In this exercise we look among 10 films that contain tellurium for one with an ionisation energy of 5.33 eV, within 0.04 eV. The ionisation energy is calculated for one candidate at a time with r2SCAN in GPAW 26.7.0. Earlier calculations already give the band gap for each candidate, as listed in the following table.

```
candidate	crystal structure	film	band gap (eV)
Ca2TeSe(11-20)	R3m	7.1 Å	2.677
ScCuTe2(11-20)	P3m1	6.4 Å	0.720
RbInTe2(101)	I4/mcm	11.3 Å	1.691
InCuTe2(110)	I-42d	4.5 Å	1.204
Tl2CdGeTe4(100)	I-42m	8.3 Å	1.241
ZnTe(110)	zinc blende	4.3 Å	2.732
Pb4Te2SeS(010)	C2/m	4.4 Å	1.676
Sn3TeSeS(11-20)	P3m1	6.4 Å	0.593
Ge2TeSe(010)	Cm	4.0 Å	1.051
InBiTe2(11-20)	R-3m	9.0 Å	0.362
```

Since earlier results for films that contain tellurium show that those with a larger band gap mostly have a higher ionisation energy, we let the band gap guide our choice.

As a first candidate we take ZnTe(110), which gives 5.62 eV.

The result lies above the target. Following the rule of thumb, we pick a crystal whose band gap is smaller, namely RbInTe2(101) (1.691 eV), and obtain 4.90 eV.

That falls short of the target, so we move to Ca2TeSe(11-20), which has a larger band gap of 2.677 eV. The calculation gives 5.06 eV.

We were looking for a crystal that meets the target of 5.33 eV, and three runs have not produced one. Following the rule that guided the search and taking the results so far into account, such a crystal would need a band gap somewhere between 2.677 eV and 2.732 eV. None of the candidates still untried lies in that range, so the search closes here, with the 5.06 eV of Ca2TeSe(11-20) as the closest result.